The target is a Fermi velocity of 5.94 ×10⁵ m/s ± 0.01 ×10⁵ m/s for Zn2AsI (P-6m2). The pressure is varied and each setting is evaluated with PBEsol in GPAW 26.7.0. Calculations are available only at the following settings: 0, 0.5, 1 and 2 GPa.

An initial run at 0 GPa gives 5.88 ×10⁵ m/s. An extreme setting was tried first. Its result was too low, which leaves only the settings on one side of it. Of these, 1 GPa is run next and gives 6.01 ×10⁵ m/s.

The linear estimate is 0.46 GPa. The nearest setting, 0.5 GPa, is calculated next and gives 5.95 ×10⁵ m/s. This lies within the tolerance, and the search ends.